Among 11 crystals that contain bismuth, one with an entropy at 298 K of 32 J/(K·mol of atoms), within 1 J/(K·mol of atoms), is sought. Calculations use PBEsol in VASP 6.6.1, one candidate per run. The candidates and their volumes per atom, from earlier calculations:

| candidate | volume per atom (Å³) |
|---|---|
| Y4BiAs3 (Pm-3m) | 25.46 |
| KBi2 (cubic Laves) | 35.17 |
| RbBiS2 (R-3m) | 28.03 |
| NbFeBi (half-Heusler) | 18.06 |
| LiCdBi (half-Heusler) | 26.22 |
| MgPdBi (half-Heusler) | 22.16 |
| AlBiO3 (R3c) | 11.00 |
| Bi2SO2 (P-3m1) | 18.20 |
| Bi2TeO2 (I4/mmm) | 19.89 |
| YNiBi (half-Heusler) | 21.74 |
| InBiTe2 (R-3m) | 32.18 |

Among crystals that contain bismuth, a larger volume per atom has mostly gone with a higher entropy at 298 K in earlier results. The search uses this to choose candidates. Starting with Y4BiAs3, the calculated entropy at 298 K is 37 J/(K·mol of atoms). YNiBi follows, chosen for its smaller volume per atom of 21.74 Å³. Result: 37 J/(K·mol of atoms). The value is too high. Bi2SO2, whose volume per atom is smaller at 18.20 Å³, gives 33 J/(K·mol of atoms). That meets the target within the tolerance. This crystal is the one sought, and the search ends here.